The question here is at which shear strain between [0001] and [1-100] the minimum direct gap of KNaNb2O6 (R3m) reaches 2.457 eV, within 0.020 eV. Calculations with PBE in VASP 6.6.1 are used to answer it. The available settings are limited to 0, +1.2, +2.4 and +3.6 %, and no runs are possible between or beyond them.

Starting at 0 %, the calculation gives 2.570 eV. The starting setting sat at the edge of what is available, and the value it produced is too high. That leaves only settings on one side. Running +2.4 % next gives 2.347 eV. A straight line through the last two runs reaches the target at about +1.2 %. The nearest available setting is +1.2 %, which gives 2.458 eV. This meets the tolerance, and no further runs are needed.